For Ti3VN4 (Pm-3m), we are looking for the pressure that gives a lattice parameter a of 4.184 Å within 0.002 Å. Each run is an OFR2 calculation in VASP. The available settings are 0, 2.5, 5 and 10 GPa, and nothing in between can be run.

The first run, at 0 GPa, gives 4.201 Å. So far the result is too high. Since pressure usually shortens the lattice parameters, we moved to 2.5 GPa next, and that gave 4.189 Å. The value moved toward the target but fell short, so the next run is further along, at 5 GPa, giving 4.177 Å. This search finds no suitable setting. The results for 2.5 GPa and 5 GPa, which are neighbours, enclose 4.184 Å without either falling inside the tolerance. 2.5 GPa gets closest, with 4.189 Å, and a linear interpolation suggests about 3.5 GPa would be needed.